Matching a wanted basal-plane thermal expansion coefficient at 300 K among crystals of three elements

Our task is to find, among 12 crystals of three elements, a crystal whose basal-plane thermal expansion coefficient at 300 K is 12.0 ×10⁻⁶/K, within 0.6 ×10⁻⁶/K. Each candidate is calculated in turn with PET-OMAD-S, using UPET 0.3.1.

We start from values of bulk modulus that were already calculated for every candidate:

| candidate | structure | bulk modulus (GPa) |
|---|---|---|
| KInTe2 | I4/mcm | 18 |
| MgHgS2 | P3m1 | 57 |
| CaCd2Sb2 | P-3m1 | 44 |
| KYSe2 | R-3m | 39 |
| BaAgBi | P6_3/mmc | 36 |
| Ga2InN3 | P3m1 | 157 |
| GaInSb2 | P3m1 | 44 |
| NaNbSe2 | P6_3/mmc | 65 |
| GaInP2 | R3m | 70 |
| LiNbO2 | P6_3/mmc | 154 |
| VWN2 | P-6m2 | 337 |
| InTlS2 | R-3m | 53 |

Among crystals of three elements, a higher bulk modulus has mostly gone together with a smaller basal-plane thermal expansion coefficient at 300 K in earlier results, and this guides our choice.

First we calculate GaInP2 and find 3.4 ×10⁻⁶/K.

We fall short of the target, so the next candidate is KInTe2, with a lower bulk modulus of 18 GPa. Its result is 16.5 ×10⁻⁶/K.

A straight line through the last two results puts the target at a bulk modulus of about 36 GPa. Among the crystals left, BaAgBi comes nearest, with 36 GPa, and it gives 12.2 ×10⁻⁶/K.

BaAgBi meets the target with 12.2 ×10⁻⁶/K, close enough to 12.0 ×10⁻⁶/K, after three runs.